To find the pressure that gives HfBrN (Pmmn) a change in volume per atom of −5.06 % (within 0.40 %), I ran VASP with PBE+D3(BJ) at several settings. We can only run it at 2, 4, 6 and 8 GPa.

At 8 GPa, the result was −13.03 %. My first run was at an end of the range. The value came out too low. That leaves settings on one side only, so I moved to 6 GPa. It gives −10.93 %.

A linear estimate from the last two runs puts the target near 0.4 GPa. I used 2 GPa, the closest setting available. The result was −5.18 %. This lies within the tolerance of the target. The search took three runs.

All runs are in the table below, first to last.

| pressure (GPa) | change in volume (%) |
|---|---|
| 8 | −13.03 |
| 6 | −10.93 |
| 2 | −5.18 |